A surface energy of 1.52 J/m², within 0.04 J/m², is sought among 11 films that contain iron. For this purpose, the candidates are calculated individually with the chgnet package at the CHGNet 0.3.0 level. For each candidate, the mean nearest-neighbour distance has been obtained in earlier calculations. These values are collected in the table below.

| candidate | crystal structure | film | mean nearest-neighbour distance (Å) |
|---|---|---|---|
| MnFeCoNi(110) | P4mm | 6.1 Å | 2.403 |
| FeGe(10-10) | P6/mmm | 14.3 Å | 2.416 |
| FeSe(10-10) | NiAs type | 9.9 Å | 2.505 |
| BaFeCoAs2(100) | I-4m2 | 7.7 Å | 2.534 |
| BaFe2As2(101) | I4/mmm | 11.3 Å | 2.503 |
| FeNiB2(010) | Amm2 | 8.7 Å | 1.946 |
| Fe2Si(10-10) | P-3m1 | 6.8 Å | 2.332 |
| FeB(010) | Pnma | 7.4 Å | 1.913 |
| FeNi(110) | P4/mmm | 5.3 Å | 2.486 |
| Fe3Co2(0001) | R-3m | 8.2 Å | 2.374 |
| FeCo2Si(110) | Heusler | 3.9 Å | 2.333 |

Earlier results for films that contain iron show that those with a larger mean nearest-neighbour distance mostly have a lower surface energy. This was used to guide the choice of candidates.

1. For MnFeCoNi(110), the first candidate, the surface energy is calculated to be 1.24 J/m².
2. As the value falls short of the target, a candidate with a smaller mean nearest-neighbour distance is chosen, namely Fe2Si(10-10) (2.332 Å), which yields 1.31 J/m².
3. Since the value is too low, the search moves to a smaller mean nearest-neighbour distance. For FeNiB2(010), with 1.946 Å, 1.54 J/m² is obtained.

This crystal is thus the one sought, and no further candidates were calculated. In total, three runs were made.